Finding a crystal with a target formation energy among crystals that contain niobium

We want to find which of 14 crystals that contain niobium has a formation energy of -1.802 eV/atom, within 0.090 eV/atom. We calculate the formation energy for one candidate at a time with SevenNet-0 in SevenNet.

The table below lists the known mean atomic mass of each candidate.

| candidate | mean atomic mass (u) |
|---|---|
| NbAl3 (I4/mmm) | 43.5 |
| TiNb2Mn3P6 (P-31m) | 48.7 |
| Hf3NbAl12 (Im-3m) | 59.5 |
| KNaNb2O6 (P4/mmm) | 34.4 |
| NaNbO3 (R-3) | 32.8 |
| RbLiNb2O6 (R32) | 37.4 |
| Nb4Cr4CN3 (Amm2) | 52.8 |
| Nb3Ag (Cmmm) | 96.6 |
| TiNbRu2 (Heusler) | 85.7 |
| K2NbBiO6 (P4/mmm) | 47.6 |
| LaNbSiGeO8 (I-4m2) | 38.4 |
| TaNbCo4 (P-6m2) | 84.9 |
| Ti4NbN5 (Immm) | 35.4 |
| Ba2NdNbO6 (C2/m) | 60.8 |

Among crystals that contain niobium, a higher mean atomic mass mostly goes with a higher formation energy, according to earlier results. This guides which candidate I pick next.

Our first calculation treats NaNbO3 and gives a formation energy of -2.452 eV/atom.

To raise the result, we look for a crystal with a higher mean atomic mass. K2NbBiO6, at 47.6 u, gives -1.780 eV/atom.

The result falls within the tolerance, so this is the crystal the search is after.